The question addressed here is which of 13 films with (11-20) faces reaches a surface energy of 0.86 J/m², with a tolerance of 0.06 J/m². It is answered by calculating the surface energy with SevenNet-0+D3(BJ) in SevenNet, candidate by candidate. Earlier calculations provide the mean nearest-neighbour distance for every candidate, as given in the following table.

| candidate | crystal structure | film | mean nearest-neighbour distance (Å) |
|---|---|---|---|
| Cs2O(11-20) | R-3m | 14.4 Å | 2.7245 |
| GaIn4P5(11-20) | R3m | 4.2 Å | 2.4663 |
| InGaZnO4(11-20) | R3m | 6.7 Å | 1.9504 |
| InCuO2(11-20) | P6_3/mmc | 4.9 Å | 1.8943 |
| ScAl3N4(11-20) | P3m1 | 8.0 Å | 1.8725 |
| SiC(11-20) | R3m | 6.2 Å | 1.7226 |
| GaAlSb2(11-20) | P3m1 | 4.3 Å | 2.6393 |
| MgSiN2(11-20) | P3m1 | 7.8 Å | 1.7738 |
| Ga5As3P2(11-20) | R3m | 3.9 Å | 2.3797 |
| CaHfO2F2(11-20) | R3m | 3.7 Å | 2.0652 |
| MgZnO2(11-20) | P3m1 | 9.8 Å | 1.9431 |
| Ga2CuAgO4(11-20) | P-6m2 | 4.5 Å | 1.8828 |
| GaInAsP(11-20) | P3m1 | 8.1 Å | 2.4347 |

Earlier results for films with (11-20) faces show that those with a larger mean nearest-neighbour distance mostly have a lower surface energy. This trend guides the choice of the next candidate.

The search begins with InCuO2(11-20), for which the calculated surface energy is 1.02 J/m². With the value too high, InGaZnO4(11-20) is chosen next for its larger mean nearest-neighbour distance of 1.9504 Å. The calculation returns 1.19 J/m². With InGaZnO4(11-20), the value departs from the target rather than approaching it, so the mean nearest-neighbour distance cannot be the sole guide. The search is continued. With the value too high, CaHfO2F2(11-20) is chosen next for its larger mean nearest-neighbour distance of 2.0652 Å. The calculation returns 0.87 J/m². The result is within the tolerance, and the search ends with this crystal.